AlRu (CsCl type): control of the lattice parameter a by variation of the share of Ru replaced by As

The question addressed here is which share of Ru replaced by As yields a lattice parameter a of 2.9934 Å for AlRu (CsCl type), within 0.0030 Å. It is answered by PBEsol calculations in the unnamed code. The set of settings for which runs are possible is limited to 0, 3.7, 6.25 and 12.5 %.

The initial run is performed at 0 % and gives 2.9756 Å. With the first run placed at the extreme setting and its value too low, all remaining candidates lay on one side. Of these, 6.25 % was calculated next and yielded 2.9855 Å. Assuming a linear dependence between the last two points, the target would be reached at about 11.2 %. At 12.5 %, the nearest setting available, 3.0006 Å is obtained. The results for 6.25 % and 12.5 %, two adjacent settings, lie on either side of 2.9934 Å, and both lie outside the tolerance. 12.5 % gives the closest value, 3.0006 Å. A linear estimate between the two results places the target at about 9.5 %.